The task is to find the biaxial strain in the (001) plane that brings the mean nearest-neighbour distance of Hf4CrN5 (I4/m) to 2.135 Å within 0.003 Å. I use PBEsol in VASP 6.6.1 for each run. Runs are only possible at -3, -2, -1 and 0 %.

The first run, at -3 %, gives 2.115 Å. So far the value is too low. From physics, stretching a crystal usually moves its atoms apart. I therefore continue with -1 %, and the result is 2.157 Å.

A linear estimate from the last two runs puts the target at about -2.0 %. I use the nearest setting, -2 %, and obtain 2.137 Å. That is close enough to the target of 2.135 Å, and I stop.